At what share of Ga replaced by Al does the lattice parameter c of GaIn3Se4 (P3m1) come to 16.553 Å, within 0.003 Å? Calculations with PBE+D3(BJ) in GPAW answer this. Values exist only at 0, 33.3, 66.7 and 100 %, with no intermediate settings.

The search starts at 100 %, with 16.613 Å. A value above the target at the outermost setting leaves settings on one side only. The next, 33.3 %, yields 16.569 Å. A linear estimate places the target at about 9 %. The run at the nearest setting, 0 %, yields 16.553 Å. This is within the tolerance of the target, and the search ends.